The task is to find the biaxial strain in the (010) plane at which Ba2SiO4 (Pnma) has a volume per atom of 15.781 Å³, to within 0.030 Å³. The calculations use PBEsol in VASP 6.6.1. The choice of settings is limited to -1.5, -0.75, 0, +0.75 and +1.5 %.

At -1.5 %, the first calculation yields 15.355 Å³. So far the result is too low. We know that stretching a crystal usually gives it more volume. This points to 0 % as the next setting, which gives 15.623 Å³.

A straight line through the last two runs reaches the target at about +0.88 %. The nearest available setting is +0.75 %, which gives 15.765 Å³. This falls within the tolerance. The search is complete after three runs.